Problem: at which biaxial strain in the (100) plane does the mean nearest-neighbour distance of TaMoS4 (Cm) reach 2.397 Å, within 0.001 Å? We answer this with LDA calculations in SIESTA 5.4.2. Calculations are available only at the following settings: -1.5, -0.75, 0, +0.75 and +1.5 %.

The first run, at 0 %, gives 2.406 Å. Physics tells us that stretching a crystal usually moves its atoms apart. With the current value too high, the search moves to -0.75 %, which gives 2.402 Å. From a linear estimate based on the last two results, the target lies near -1.69 %. At -1.5 %, the closest setting, the result is 2.397 Å. Here the result meets the target within the tolerance, and the search is complete after three runs.